Adjustment of pressure for a prescribed minimum direct gap of Al2GaInN4 (P-42m)

Calculations with PBE in VASP 6.6.1 were used to determine the pressure at which the minimum direct gap of Al2GaInN4 (P-42m) reaches 1.973 eV, within 0.010 eV. No settings other than 0, 2.5, 5 and 7.5 GPa were considered in the calculations.

The search is started at 0 GPa, where 1.771 eV is obtained. A value that was too low was obtained in the first run, which used one of the two extreme settings. The remaining candidates all lay on one side, and 2.5 GPa was taken next. The result was 1.854 eV. By a linear estimate from the last two runs, the target lies at about 6.1 GPa. The run is made at the nearest available setting, 5 GPa, and gives 1.933 eV. The last step was in the right direction but insufficient, so the search is continued at 7.5 GPa, where 2.008 eV is obtained. Between the neighbouring settings 5 GPa and 7.5 GPa the result passes through the target 1.973 eV, but neither setting gives a value within the tolerance. A straight line through the two results meets the target at about 6.3 GPa. The closer setting is 7.5 GPa, with 2.008 eV.